# Single layers: screening by ionisation energy

The aim is to find, among 12 single layers, one with an ionisation energy of 5.306 eV (tolerance 0.040 eV). Candidates are calculated one by one using WC in SIESTA. Geometry relaxation was done separately with PBEsol, and the resulting structures were used as they stood. The table below lists the band gap of each candidate, taken from earlier calculations.

\begin{tabular}{lr}
\hline
candidate & band gap (eV) \\
\hline
WMo3Se8 & 1.6 \\
SiAs & 1.6 \\
BiSbTeSe2 & 0.9 \\
Ge3Sn3Se8S4 & 0.4 \\
MoSe2 & 1.6 \\
MgNiBr3Cl & 0.9 \\
BiSbTeS2 & 1.1 \\
WMoSe4 & 1.6 \\
Bi2Sb2Te2SeS3 & 1.1 \\
ZrSnS4 & 0.2 \\
MnPO3 & 1.3 \\
BiSbTeSeS & 1.0 \\
\hline
\end{tabular}

Among single layers, a larger band gap has mostly gone with a lower ionisation energy in earlier results. The search used this as a guide.

1. Starting with Bi2Sb2Te2SeS3, the calculated ionisation energy is 5.940 eV.
2. As the result exceeds the target, the next candidate has a larger band gap. SiAs (1.6 eV) yields 5.285 eV.

At 5.285 eV, SiAs is close enough to 5.306 eV, which concludes the search after two runs.